**Al3Co (P4/mmm) and strain along [100] under uniaxial stress: a step-by-step search for a wanted Fermi velocity**

In this example we want to find the strain along [100] under uniaxial stress at which the Fermi velocity of Al3Co (P4/mmm) comes to 5.530 ×10⁵ m/s, within 0.040 ×10⁵ m/s. We answer this with calculations using PBE in VASP. Only -1.2, 0, +1.2 and +2.4 % are available as settings for the runs, and any answer must be chosen from among them.

At -1.2 %, the starting point of the search, the result is 5.832 ×10⁵ m/s. Since the first run sat at the edge of the available settings and its value was too high, all remaining candidates lie on one side. Of these, 0 % comes next, and it gives 5.760 ×10⁵ m/s. The value moved toward the target without reaching it, so we take a further step to +1.2 %. The result is 5.621 ×10⁵ m/s. A straight line through the last two runs reaches the target at about +2.0 %. The nearest setting available is +2.4 %, and it gives 5.426 ×10⁵ m/s. The target 5.530 ×10⁵ m/s lies between the results for +1.2 % and +2.4 %, which are neighbouring settings, yet neither result falls within the tolerance. The closer of the two is +1.2 %, with 5.621 ×10⁵ m/s. A straight line between the two results would reach the target at about +1.8 %.

The following table sums up each run discussed so far, starting with the earliest.

| strain (%) | mean Fermi velocity (×10⁵ m/s) |
|---|---|
| -1.2 | 5.832 |
| 0 | 5.760 |
| 1.2 | 5.621 |
| 2.4 | 5.426 |